The aim was to identify the pressure at which LaS (rock salt) has a Fermi velocity of 7.402 ×10⁵ m/s, within 0.009 ×10⁵ m/s. To this end, r2SCAN calculations were carried out with the unnamed code. Only the settings 0, 0.5, 1, 1.5 and 2 GPa could be sampled in the calculations.

A value of 7.276 ×10⁵ m/s resulted from the initial run at 0 GPa.

The first run was performed at an end of the range of settings and fell short of the target. The remaining candidates therefore lay on one side only, and the calculation was repeated with 1 GPa, giving 7.365 ×10⁵ m/s.

A linear estimate from the previous two runs suggests 1.42 GPa. Accordingly, 1.5 GPa was chosen as the nearest available setting, yielding 7.408 ×10⁵ m/s.

The target of 7.402 ×10⁵ m/s is thus met within the tolerance, and the search was concluded after three runs.